**Finding the pressure at which Hg3PbTe3Se (P4/mmm) reaches a target lattice parameter c**

Target: a lattice parameter c of 5.910 Å ± 0.006 Å for Hg3PbTe3Se (P4/mmm). Runs with PBEsol in Quantum ESPRESSO 7.5 vary the pressure until the target is met. Runs are possible only at 0, 1.5, 3, 4.5 and 6 GPa.

The first run, at 0 GPa, gives 5.939 Å.

With the value too high, the search turns to 3 GPa, because pressure usually shortens the lattice parameters. The run gives 5.874 Å.

A straight line through the last two results puts the target at roughly 1.3 GPa. At 1.5 GPa, the nearest setting available, the value is 5.906 Å.

The value falls within the tolerance. No further run is needed.